## Choosing the pressure that gives Al4C3 (R-3m) a target Poisson's ratio

Suppose we need Al4C3 (R-3m) with a Poisson's ratio of 0.2633, within 0.0030. Which pressure achieves this? Calculations with PET-OMAD-S in UPET will tell. Calculations are available only at the following settings: 0, 5, 10, 15 and 20 GPa.

At 20 GPa, the first result is 0.2858.

Our first choice was an extreme setting, and it produced a value that is too high. Only one side of the range is left to search. Running 10 GPa gives 0.2634. This is within the tolerance, so the search ends.